Using r2SCAN+D3(BJ)-ATM in the unnamed plane-wave code, we look for the share of Si replaced by Ge at which SiO2 (P1) reaches a volume per atom of 17.2 Å³, allowing 0.1 Å³ either way. The available settings are 0, 25, 50 and 100 %, and no others can be run.

The first result, at 0 %, is 16.9 Å³. With the first run at one end of the range and its value too low, the remaining choices all lie on one side. Running 50 % gives 17.6 Å³. The last two runs, joined by a straight line, point to about 21 %. So we take 25 %, the closest available setting, which gives 17.2 Å³. The target of 17.2 Å³ is met within the tolerance, and the search ends here.